Calculations with PBE in GPAW 26.7.0, one candidate at a time, look for an ionisation energy of 4.95 eV within 0.06 eV among 12 films that contain gallium. Earlier calculations give the mean nearest-neighbour distance of each candidate:

| candidate | crystal structure | film | mean nearest-neighbour distance (Å) |
|---|---|---|---|
| Ga2S3(010) | Cc | 6.6 Å | 2.28 |
| Ga2AsN(110) | – | 8 Å, N at the surface | 2.13 |
| AlGa2Sb3(100) | I-4m2 | 6.6 Å | 2.68 |
| Ga2Se3(010) | Cc | 12.0 Å | 2.40 |
| GaCuAsBr(11-20) | R3m | 8.1 Å | 2.37 |
| CaAl2GaAs(11-20) | P3m1 | 8.5 Å | 2.66 |
| AlGa3S6(010) | Cm | 3.7 Å | 2.26 |
| GaInAs2(100) | C2 | 8.4 Å | 2.53 |
| LiGaS2(11-20) | R3m | 3.6 Å | 2.35 |
| GaCuSe2(110) | I-42d | 12.0 Å | 2.41 |
| GaCuTeSe(010) | Cc | 4.2 Å | 2.43 |
| Ga3InAs4(010) | Cm | 10.4 Å | 2.50 |

Previous results for films that contain gallium mostly pair a larger mean nearest-neighbour distance with a lower ionisation energy, and candidates are chosen accordingly. Starting with CaAl2GaAs(11-20): ionisation energy 3.71 eV. Below the target, so a smaller mean nearest-neighbour distance is tried next. GaCuAsBr(11-20), at 2.37 Å, gives 5.18 eV. Linear estimate for mean nearest-neighbour distance: about 2.42 Å. Next GaCuSe2(110), the nearest remaining at 2.41 Å: 5.12 eV. Linear estimate: mean nearest-neighbour distance of about 2.52 Å. Closest remaining candidate GaInAs2(100) (2.53 Å) gives 4.96 eV. Close enough to 4.95 eV, so this is the crystal sought.